The aim is to find the biaxial strain in the (001) plane that gives HfTiNb2N4 (P2/m) a density of 9.027 g/cm³, to within 0.008 g/cm³. We run calculations with PET-MAD-S 1.6 in UPET 0.3.1 to find it. Only the following settings are possible for the runs: -0.75, 0, +0.75 and +1.5 %.

The first run is at 0 %. It gives 9.083 g/cm³. The value so far is too high. We know that stretching a crystal usually lowers its density. So the next run used +0.75 %. It gave 9.024 g/cm³. So the target of 9.027 g/cm³ is met within the tolerance. It took two runs.